# The band gap of crystals of three elements: finding a suitable crystal

Among 10 crystals of three elements, we seek one whose band gap is 1.411 eV, to within 0.070 eV. Each candidate is calculated in turn with PBEsol+D3(BJ), using GPAW 26.7.0. It should be mentioned that the crystal structures had been relaxed with PBEsol before these values were calculated.

We have at our disposal the mean atomic mass of each candidate, listed in the table below.

| candidate | structure | mean atomic mass (u) |
|---|---|---|
| In2CuP | Cmcm | 81 |
| Cd2As2O7 | C2/m | 44 |
| CsS3Cl | R3m | 53 |
| In4Sb3P | Cm | 107 |
| GePbAs2 | R3m | 107 |
| GaAlP2 | P-4m2 | 40 |
| AlIn4As5 | Cm | 86 |
| AuBiSe2 | P3m1 | 141 |
| MgZnO2 | Pmc2_1 | 30 |
| MgZn4Se5 | R3m | 68 |

Since earlier results for crystals of three elements show that a higher mean atomic mass mostly accompanies a smaller band gap, we let the mean atomic mass guide the choice. The search starts at In2CuP, whose calculated band gap is 0.000 eV. The result falls short of the target. We therefore turn to MgZnO2, whose mean atomic mass is lower at 30 u, and obtain 2.028 eV. Assuming a straight-line relation between the last two results, we arrive at a mean atomic mass of about 46 u. Taking Cd2As2O7, at 44 u the nearest remaining, we find 1.571 eV. Joining the last two results by a straight line, we expect the target at a mean atomic mass of roughly 49 u. Among the candidates left, CsS3Cl (53 u) is nearest, and its result is 1.709 eV. The result for CsS3Cl does not follow the expected tendency, moving away from the target. We conclude that the mean atomic mass is not all that counts and carry on. Since the value is too high, the next candidate should have a higher mean atomic mass. We choose MgZn4Se5 (68 u), which gives 1.366 eV. The result matches the target of 1.411 eV within the tolerance, so this is the crystal we were looking for.